The question here is which strain along [010] under uniaxial stress brings the density of W4Te5S3 (Pm) to 8.54 g/cm³, within 0.01 g/cm³. I ran r2SCAN+D3(BJ) in VASP to find it. The available runs cover -1, 0, +1 and +2 % and nothing in between.

I start at +2 % and get 8.43 g/cm³. With the value too low, I used what is known from physics: stretching a crystal usually lowers its density. That pointed me to 0 %, and the run gave 8.50 g/cm³. The linear estimate from the last two points is -1.1 %. I take -1 % as the nearest available setting. It gives 8.54 g/cm³. That is close enough, so no further runs were needed.